The question here is which of 9 crystals that contain selenium has a band gap of 0.481 eV, within 0.020 eV. The band gap is calculated for one candidate at a time with PBE+D3 in GPAW 26.7.0. The crystal structures had been relaxed beforehand with PBE+D3(BJ). For all candidates, the known mean atomic mass is given in the following table.

```
candidate           mean atomic mass (u)
GaBiTeSe2 (R3m)                    112.8
GaInSeS (R3m)                       73.9
Ga2Tl2TeSe3 (P3m1)                 114.1
GaAuSeS (P-6m2)                     94.4
Ga2Ag2TeSe3 (P3m1)                  90.0
SnSeS (C2/m)                        76.6
Bi2Sb2Te2Se3S (Pm)                 118.6
Ga4Te2SeS (P3m1)                    80.6
GaIn2Se3 (Cm)                       89.4
```

Earlier results for crystals that contain selenium show that those with a higher mean atomic mass mostly have a smaller band gap. This guides the choice among the candidates.

1. For Ga2Tl2TeSe3, the first candidate, the band gap comes out as 0.000 eV.
2. Since the value is too low, a crystal with a lower mean atomic mass is chosen next. This is Ga2Ag2TeSe3, with 90.0 u, and it gives 0.000 eV.
3. Too low a result points to a lower mean atomic mass, and SnSeS, at 76.6 u, is calculated next, yielding 0.730 eV.
4. A straight line through the last two results puts the target at a mean atomic mass of about 81.2 u. Of the candidates left, Ga4Te2SeS comes nearest at 80.6 u, and it gives 0.480 eV.

The tolerance is satisfied, which identifies this crystal as the one the search was looking for.